Here we look for the share of N replaced by As at which the volume per atom of BN (zinc blende) equals 11.1 Å³, within 0.4 Å³, based on PBEsol calculations in Quantum ESPRESSO. Runs are available only at the following settings: 0, 25, 50, 75 and 100 %.

Starting at 25 %, the calculation gives 7.7 Å³. The value is below the target, and a single run cannot tell the direction. A second run at 50 % gives 9.5 Å³. A linear estimate based on the last two runs suggests 72 %. Since 75 % is the nearest setting available, that is where the next run goes. It gives 11.4 Å³. The result lies within the tolerance, and the search is finished.

Here is the full list of runs, kept in the order in which they were made.

```
share replaced (%)  volume per atom (Å³)
25                                   7.7
50                                   9.5
75                                  11.4
```